What strain along [0001] under uniaxial stress puts the volume per atom of ScInN2 (R-3m) at 11.844 Å³? Within 0.009 Å³ is good enough. We try settings one by one with PET-MAD-S 1.6 in UPET 0.3.1. The choices are -0.8, 0, +0.8 and +1.6 %. Those are the only settings we can run.

Let's begin at 0 %. We get 11.901 Å³. Our value is too high. Because stretching a crystal usually gives it more volume, the next step is -0.8 %. It gives 11.846 Å³. That is within the tolerance. We stop here.